Locating a target maximum atomic spin moment for La2CoO4 (I4/mmm) by scanning the biaxial strain in the (001) plane

At which biaxial strain in the (001) plane does La2CoO4 (I4/mmm) attain a maximum atomic spin moment of 1.592 μB, within 0.006 μB? PBEsol calculations in SIESTA address this. We considered exclusively the values -1, 0, +1 and +2 %.

At -1 %, the initial calculation yields 1.499 μB. An initial calculation at the limit of the range gave a value below the target. Only settings in one direction are therefore left, and +1 % follows with 1.592 μB. This value is within the tolerance, and the search stops here after two runs.